### FeNi2Pt (Pmma): setting the uniaxial stress by varying the strain along [100] under uniaxial stress

For FeNi2Pt (Pmma), the strain along [100] under uniaxial stress is sought at which the uniaxial stress comes to −1.7 GPa (within 0.3 GPa). Calculations with EAM in LAMMPS 22 Jul 2025 were used for this. The available settings are limited to -2.4, -1.2, +1.2 and +2.4 %.

At −2.4 %, a value of −4.1 GPa is obtained. The value so far is too low. Since more stretching needs more tensile stress, the next run uses −1.2 %, which gives −1.9 GPa. The target of −1.7 GPa is thus met within tolerance, and the search stops here.